Mg2Si (antifluorite): strain along [001] under uniaxial stress required for a target volume per atom

For Mg2Si (antifluorite), the aim is a volume per atom of 21.14 Å³, within 0.04 Å³, by adjusting the strain along [001] under uniaxial stress. Each run is calculated with PBEsol in GPAW. No settings other than -1.5, 0, +1.5 and +3 % were accessible to the calculations.

At 0 %, the first run yields 21.06 Å³.

The result is too low, and because stretching a crystal usually gives it more volume, the search moves to +1.5 %, where the value is 21.27 Å³.

Between the neighbouring settings 0 % and +1.5 % the value passes through the target of 21.14 Å³, but neither result is within the tolerance. Of the two, 0 % comes closest, with 21.06 Å³. Interpolating linearly, the target would be reached near +0.6 %.